At what pressure is the lattice parameter a of NbBr2Cl2 (Cm) equal to 11.1689 Å, within 0.0500 Å? PBE+D3(BJ) calculations in VASP give the answer. The search is limited to 0, 1.5, 3 and 6 GPa, as runs at other settings are not possible.

A run at 0 GPa yields 12.1155 Å. 1.5 GPa comes next, because pressure usually shortens the lattice parameters and the value so far is too high. It gives 11.6984 Å.

A straight line through the two latest runs points to about 3.4 GPa. The run at 3 GPa, closest to it, gives 11.4533 Å. By a straight line through the last two points, the target lies at about 4.7 GPa. 6 GPa is the nearest setting and gives 11.1401 Å. This is within the tolerance of the target, so the search ends.